Adjusting strain along [11-20] under uniaxial stress to reach a chosen volume per atom in NbWTe2S2 (P3m1)

Which strain along [11-20] under uniaxial stress brings the volume per atom of NbWTe2S2 (P3m1) to 21.21 Å³, within 0.03 Å³? Calculations with PBE+D3(BJ), done in VASP 6.6.1, settle this. Calculations can be done at -3, -1.5, 0 and +1.5 % and at no other setting.

At +1.5 %, the first run gives 21.58 Å³. Result so far: too high. From physics, stretching a crystal usually gives it more volume. The search therefore continues with 0 %, which gives 21.38 Å³.

A straight line through the last two runs reaches the target at about −1.3 %. The nearest available setting is −1.5 %. It gives 21.19 Å³. The result is close enough to the target. No further run is needed.